### The minimum direct gap of crystals of three elements: selecting a candidate with a desired value

The aim here is to identify, among 9 crystals of three elements, a crystal whose minimum direct gap equals 3.014 eV within 0.100 eV. Candidates are calculated one after another with PBEsol in GPAW 26.7.0. Previous calculations supply the following values of the mean nearest-neighbour distance for the candidates.

```
candidate	structure	mean nearest-neighbour distance (Å)
LiTeH	Pmc2_1	2.055
RbNaO	P4/nmm	2.342
Na6ZnS4	P6_3mc	2.577
Ca3SbAs	Pm-3m	2.937
ScCuS2	P3m1	2.328
Pb4TeS3	Cm	2.828
Al3As2P	Imm2	2.403
In3AsP2	P3m1	2.555
TiSiO4	Imm2	1.675
```

In earlier results for crystals of three elements, the mean nearest-neighbour distance and the minimum direct gap mostly move in opposite directions, those with a larger mean nearest-neighbour distance having a smaller minimum direct gap. This serves as a guide to the choice.

For Al3As2P, the first candidate, the calculation yields 1.464 eV. To raise the result, the search moves to a smaller mean nearest-neighbour distance, selecting LiTeH (2.055 Å). The value obtained is 1.872 eV. Since the value falls short of the target, the next candidate should have a smaller mean nearest-neighbour distance. The choice falls on TiSiO4 (1.675 Å), which gives 3.988 eV. On the basis of the results obtained so far and the criterion that guided the search, the desired crystal would be expected to have a mean nearest-neighbour distance between 1.675 Å and 2.055 Å. None of the remaining candidates falls within this interval, and the search therefore ends without a match. The closest result was that of TiSiO4, at 3.988 eV.